**Searching among crystals that contain germanium for a given effective hole mass**

Among 12 crystals that contain germanium, the aim is to find one whose effective hole mass is 2.15 mₑ, within 0.08 mₑ. Each candidate is calculated in turn with PBE using CP2K 2026.2.

For each candidate, the band gap is already known from earlier calculations:

| candidate | band gap (eV) |
|---|---|
| SiGeS3O (P1) | 2.514 |
| ZrHfGe2O8 (P-4m2) | 0.882 |
| Zr3Hf3Ge2O16 (C2) | 4.151 |
| MgGeAs2 (I-42d) | 0.459 |
| Ti3GeO8 (C2/m) | 1.323 |
| Si2GeCO8 (P3) | 3.889 |
| GeSiC2 (P-4m2) | 1.591 |
| Ge6SnTe6Se (Cm) | 0.453 |
| ZrHfGe2O8 (Cm) | 3.292 |
| Ti3NiPt2Ge3 (I-4m2) | 0.711 |
| TiGe2SnO6 (R3m) | 1.459 |
| ZrHfTiGeO8 (I-4) | 3.146 |

The choice is guided by a trend seen in earlier results for crystals that contain germanium: those with a larger band gap mostly show a larger effective hole mass. First, SiGeS3O is calculated. Its effective hole mass is 1.43 mₑ. The result is below the target. The next candidate, ZrHfGe2O8 (Cm), has a larger band gap of 3.292 eV and gives 3.98 mₑ. Joining the last two results with a straight line points to a band gap of roughly 2.734 eV. Of those left, ZrHfTiGeO8, at 3.146 eV, is nearest. It gives 2.13 mₑ. That matches the target of 2.15 mₑ, and the search stops with this crystal.